Which thickness of a film with (110) faces gives MgCdSe2 (I-42d) an electron affinity of 3.21 eV, within 0.02 eV? To find out, we ran PBE0@PBE calculations in GPAW at several settings. These calculations start from structures that had previously been relaxed with PBEsol. Only the settings 4.2, 6.4, 8.5 and 10.6 Å were available for the runs.

The initial setting is 4.2 Å, and it gives 3.04 eV. The starting setting was at one end of the range, and the value it produced is too low. This leaves only settings on one side to try. We therefore continue with 6.4 Å, which yields 3.20 eV. The result is close enough to the target of 3.21 eV, and the search stops after two runs.